Strain along [0001] under uniaxial stress as a control on the band gap of KZnAs (P6_3/mmc)

At which strain along [0001] under uniaxial stress does the band gap of KZnAs (P6_3/mmc) come to 0.973 eV, within 0.008 eV? Calculations with G0W0@PBE in VASP are used to answer this. Relaxation of the crystal structures had been done beforehand with PBEsol. Only the settings 0, +1.2, +2.4 and +3.6 % were available for the runs.

With the setting at 0 %, the first result is 1.072 eV.

Starting at the edge of the range produced a result that was too high. The search therefore continues on the one remaining side with +1.2 %, for which the calculation gives 1.032 eV.

Moving in the right direction but falling short, the search continues at +2.4 %, which gives 0.977 eV.

Here the target of 0.973 eV is met within the tolerance, after three runs in total.